Selecting from crystals that contain zirconium by formation energy

Among 11 crystals that contain zirconium, the search is for one with a formation energy of -0.6394 eV/atom within 0.1000 eV/atom, using SevenNet-l3i5 calculations in SevenNet 0.13.0, one candidate at a time. Known in advance, the mean atomic mass of the candidates is shown below.

```
candidate	structure	mean atomic mass (u)
BaSrZrHfO6	F-43m	59.1
BaSrZr2O6	Pmm2	50.3
Zr2SiPbO8	I-4m2	45.5
Zr3HfS8	I-42m	59.1
Ba2ZrTiS6	Pmm2	60.6
PbZrO3	P4mm	69.3
ZrHfCo2Ni2Si4	C2/m	61.7
ZrZn2GeO6	R3	39.1
Ba3ZrSnPbO9	Amm2	64.9
Zr5AgSn3	P6_3/mcm	102.2
Zr6NiGe2	P-62m	83.5
```

The choice draws on earlier results for crystals that contain zirconium: those with a higher mean atomic mass mostly show a higher formation energy.

Starting with ZrHfCo2Ni2Si4, the calculation gives -0.8018 eV/atom. Since the result is below the target, the next candidate has a higher mean atomic mass. The choice is PbZrO3 (69.3 u), which gives -2.4231 eV/atom. With PbZrO3, the result moves away from the target, so the mean atomic mass cannot be all that matters. The search proceeds. Since the result is below the target, the next candidate has a higher mean atomic mass. The choice is Zr5AgSn3 (102.2 u), which gives -0.4919 eV/atom. This is too high, so a crystal with a lower mean atomic mass is next: Zr6NiGe2, with 83.5 u. It gives -0.6142 eV/atom. Here the search stops, since this crystal meets the target within the tolerance.